The question is at which strain along [001] under uniaxial stress the band gap of GeO2 (rutile) reaches 1.76 eV, within 0.02 eV. Calculations with WC in FLEUR MaX-R8.1 answer it. Relaxation of the structures was done separately, with PBEsol. Each run must use one of the settings -3, -2, -1 and 0 %.

Starting at 0 % gives a value of 1.45 eV.
The first setting tried was the outermost one available. The value it produced was too low. Only one direction is left open. The next run uses -1 % and returns 1.55 eV.
A straight line through the last two runs reaches the target at about -3.1 %. The nearest available setting is -3 %. It gives 1.76 eV.
The result matches the target of 1.76 eV within the tolerance. The search stops after three runs.

All runs described above appear in the following table. They are given in the order of execution.

| strain (%) | band gap (eV) |
|---|---|
| 0 | 1.45 |
| -1 | 1.55 |
| -3 | 1.76 |